Which biaxial strain in the (10-10) plane brings the density of AlCuO2 (P6_3/mmc) to 5.19 g/cm³, give or take 0.01 g/cm³? The answer comes from PBEsol calculations in the unnamed code. At present, the runs are limited to -0.8, 0, +0.8 and +1.6 %.

Starting at 0 % gives a value of 5.14 g/cm³. It is known that stretching a crystal usually lowers its density. With the current value too low, the next setting is -0.8 %, and it gives 5.19 g/cm³. Since this lies within the tolerance of the target, no further runs are needed.